**Search over biaxial strain in the (001) plane for a wanted maximum zone-centre phonon frequency without LO shift in SiO2 (Fddd)**

Which biaxial strain in the (001) plane brings the maximum zone-centre phonon frequency without LO shift of SiO2 (Fddd) to 1251 cm⁻¹ within 1 cm⁻¹? PBEsol runs in VASP decide it. Choice of setting is restricted to -0.5, 0, +0.5 and +1 %.

Run 1, at 0 %, gives 1242 cm⁻¹.
Too low, and the direction is not yet known, so a second run at +0.5 %: 1234 cm⁻¹.
By a linear estimate the target lies at about −0.56 %. Next run at −0.5 %, the nearest setting: 1251 cm⁻¹.
This lies within tolerance. No further runs are needed.